Among 8 films that contain germanium, I searched for a work function of 4.485 eV within 0.020 eV, running optB88-vdW in CP2K for one candidate at a time.

For reference, here is the mean nearest-neighbour distance of every candidate, taken from earlier calculations:

| candidate | crystal structure | film | mean nearest-neighbour distance (Å) |
|---|---|---|---|
| Zr2Ni5Pd5Si5Ge3(100) | – | 8 Å, Zr at the surface | 2.40 |
| TiGe2(010) | Fddd | 10.7 Å | 2.64 |
| Ge5Te2O8(001) | – | 9 Å, Te at the surface | 1.92 |
| Ni5Pd5Pt2Si5Ge3(100) | – | 8 Å, Pt at the surface | 2.35 |
| Ta2Ni5Pd5Si5Ge3(100) | – | 8 Å, Ta at the surface | 2.39 |
| NbGe2(11-20) | P6_222 | 3.3 Å | 2.53 |
| Si2GeC(11-20) | P6_3mc | 5.1 Å | 2.00 |
| NiPdSiGe(100) | – | 8 Å, Ge at the surface | 2.37 |

Among films that contain germanium, a larger mean nearest-neighbour distance has mostly gone with a smaller work function in earlier results, so the search uses that. First candidate: NiPdSiGe(100), with a work function of 4.557 eV. Too high. Moving to a larger mean nearest-neighbour distance, I ran Ta2Ni5Pd5Si5Ge3(100) (mean nearest-neighbour distance 2.39 Å) and got 4.498 eV. That is close enough to 4.485 eV to be within the tolerance, so this crystal is the one sought.